Which share of Bi replaced by Sb gives Li3Bi (I4/mmm) a density of 3.460 g/cm³, to within 0.090 g/cm³? This is determined by calculations with PBEsol in the unnamed plane-wave code. No settings other than 0, 33.3, 66.7 and 100 % can be run.

The first run, at 0 %, gives 5.185 g/cm³.

Too high at the extreme setting, so the next run moves inward. At 66.7 % the result is 4.072 g/cm³.

Still short of the target in the same direction, so the next run is at 100 %. It gives 3.468 g/cm³.

This is within the tolerance, and the search ends after three runs.